# Setting the biaxial strain in the (001) plane to reach a target mean nearest-neighbour distance in Ni2PtRuSi4 (Pm)

This section finds the biaxial strain in the (001) plane that gives Ni2PtRuSi4 (Pm) a mean nearest-neighbour distance of 2.336 Å, within 0.001 Å. All runs used PET-OMAD-S as implemented in UPET 0.3.1. Only -0.8, 0, +0.8 and +1.6 % are available as settings for the runs.

The first run, at 0 %, gives 2.339 Å.

The current result is too high. Because stretching a crystal usually moves its atoms apart, the search moved to -0.8 %, which gave 2.335 Å.

The result is close enough to 2.336 Å, so no further runs were needed.